Density of Sc6GaN7 (Immm) as a function of biaxial strain in the (100) plane

Which biaxial strain in the (100) plane brings the density of Sc6GaN7 (Immm) to 4.75 g/cm³? We accept results within 0.01 g/cm³. Each run is done with UPET at the PET-MAD-S 1.6 level. Runs can be done at -1, -0.5, 0, +0.5 and +1 % and nowhere else. Any answer has to come from one of these settings.

The first run, at 0 %, gives 4.71 g/cm³. The last result is too low. The relevant physics is that stretching a crystal usually lowers its density. -1 % lies on the side this suggests. Its result is 4.78 g/cm³. From a linear estimate, the target lies at about -0.57 %. We pick -0.5 %, the nearest available setting, and get 4.74 g/cm³. This matches 4.75 g/cm³ within the tolerance. No further runs are needed.